## Finding the biaxial strain in the (0001) plane at which MoS2 (R3m) reaches a target volume per atom

The question here is at which biaxial strain in the (0001) plane the volume per atom of MoS2 (R3m) reaches 17.54 Å³, within 0.03 Å³. Calculations with PBE+D3(BJ) in VASP are used to answer it. Within this work, runs are possible at 0, +0.75, +1.5 and +2.25 % and at no other settings.

Starting at 0 %, the calculation gives 17.17 Å³. It is known that stretching a crystal usually gives it more volume. With the present value too low, the next run therefore uses +0.75 %, which yields 17.36 Å³.

Drawing a straight line through the last two results puts the target at about +1.46 %, so the next run is at +1.5 %, the nearest setting available. It gives 17.55 Å³. Since this result is close enough to the target of 17.54 Å³, the search ends.